## Finding the biaxial strain in the (0001) plane that gives SiGe7C8 (P3m1) a set density

Quantum ESPRESSO calculations with rev-vdW-DF2 guide the search. The target is a density of 5.189 g/cm³ for SiGe7C8 (P3m1), within 0.020 g/cm³. We vary the biaxial strain in the (0001) plane. We restrict the search to the settings we can compute, which are -1.6, -0.8, 0, +0.8 and +1.6 %.

The search starts at 0 %, with a result of 5.085 g/cm³. Physics points the way here: stretching a crystal usually lowers its density. With the value too low, we pick −0.8 %. The result is 5.161 g/cm³. We are closer but not there. So we continue to −1.6 % and get 5.236 g/cm³. We find no suitable setting. The target of 5.189 g/cm³ falls between the results for the neighbouring settings −1.6 % and −0.8 %. Both lie outside the tolerance. Of the two, −0.8 % comes closest with 5.161 g/cm³. Interpolating in a straight line, we estimate the target at about −1.10 %.